**Searching among carbon interstitials for a crystal with a prescribed defect formation energy**

The aim of this numerical experiment is to find, among 12 carbon interstitials, one whose defect formation energy is −1.8 eV within 0.3 eV. The defect formation energy is calculated with PBE in Quantum ESPRESSO, one candidate at a time.

Earlier calculations provide the maximum shift of a host atom for every candidate, and these values are collected in the table below.

```
candidate	crystal structure	defect	max. shift of a host atom (Å)
C	diamond	C interstitial, cell of 33 atoms	0.63
Nb3S4	P6_3/m	C interstitial, cell of 29 atoms	0.92
LaSe	rock salt	C interstitial, cell of 33 atoms	0.35
Ru	fcc	C interstitial, cell of 28 atoms	0.10
Ti	hcp	C interstitial, cell of 37 atoms	0.05
SiC	R3m	C interstitial, cell of 41 atoms	0.62
ScN	rock salt	C interstitial, cell of 55 atoms	0.59
Hf	fcc	C interstitial, cell of 28 atoms	0.05
Ti3NbN4	P4/mmm	C interstitial, cell of 33 atoms	0.98
RuO2	P4_2/mnm	C interstitial, cell of 25 atoms	0.42
ZrN	rock salt	C interstitial, cell of 33 atoms	1.38
TiSiC2	P6_3mc	C interstitial, cell of 33 atoms	0.51
```

Since earlier results for carbon interstitials show a higher defect formation energy mostly accompanying a larger maximum shift of a host atom, this relation serves as a guide in the search.

The first candidate is the C interstitial in Ti3NbN4, for which the defect formation energy comes out as 5.1 eV.

Because the last result is too high, we move to the C interstitial in LaSe, whose maximum shift of a host atom of 0.35 Å is smaller. The calculation yields 1.9 eV.

Since the result lies above the target, we turn to a crystal with a smaller maximum shift of a host atom, namely the C interstitial in Ti at 0.05 Å. It gives −1.7 eV.

This crystal thus meets the target within the tolerance, which concludes the search after three runs.